## The volume per atom of Hf4WSi5 (R-3m) as a function of pressure

The aim is to find the pressure at which the volume per atom of Hf4WSi5 (R-3m) reaches 17.1 Å³, within 0.1 Å³. This is determined by a series of PBEsol calculations in the unnamed plane-wave code. Within this study, a crystal can be evaluated at 0, 3, 6 and 9 GPa only.

Starting at 0 GPa, one obtains 17.9 Å³.

So far the value is too high. It is known that pressure lowers the volume per atom. The search therefore moves to 3 GPa, and the result is 17.5 Å³.

Drawing a straight line through the two most recent points, one expects the target at roughly 6.0 GPa. The run at 6 GPa, the nearest available setting, gives 17.2 Å³.

This value satisfies the tolerance, and the search therefore ends.